Which crystal to pick among crystals that contain oxygen for a target mean nearest-neighbour distance

Which of 10 crystals that contain oxygen has a mean nearest-neighbour distance of 2.2516 Å, within 0.0200 Å? The mean nearest-neighbour distance was calculated with PBEsol in VASP, one candidate at a time.

The candidates are listed below together with their mean atomic mass, which was already available.

| candidate | structure | mean atomic mass (u) |
|---|---|---|
| Sr2MnFeO6 | P4/mmm | 38.2 |
| BPO4 | I-4 | 17.6 |
| ScPb2BiO6 | Pmm2 | 76.4 |
| LuAlSi2O7 | C2/c | 33.6 |
| LiFeAs2O7 | C2 | 29.5 |
| Mg5ZnO6 | P4/mmm | 23.6 |
| Ba3ZnP2O | P4/mmm | 79.3 |
| BPS3O | P1 | 25.7 |
| CaTaBiO6 | F-43m | 58.4 |
| Ti2NbVO8 | C222 | 30.6 |

Within crystals that contain oxygen, the mean atomic mass and the mean nearest-neighbour distance have mostly risen together in earlier results: a higher mean atomic mass, a larger mean nearest-neighbour distance. That helps decide where to look.

1. First in line is Ba3ZnP2O. Its mean nearest-neighbour distance is 2.4732 Å.
2. The result lies above the target. We therefore moved to a lower mean atomic mass and tried CaTaBiO6 (58.4 u), which gives 2.0664 Å.
3. Below the target, so the search turns to a higher mean atomic mass. For ScPb2BiO6, with a mean atomic mass of 76.4 u, the result is 2.1219 Å.

The search aimed at 2.2516 Å and ends here without a hit. The results so far, together with the rule used to choose candidates, put the mean atomic mass of the wanted crystal between 76.4 u and 79.3 u. No untried candidate lies in that window. Of the crystals computed, ScPb2BiO6 came closest, with 2.1219 Å.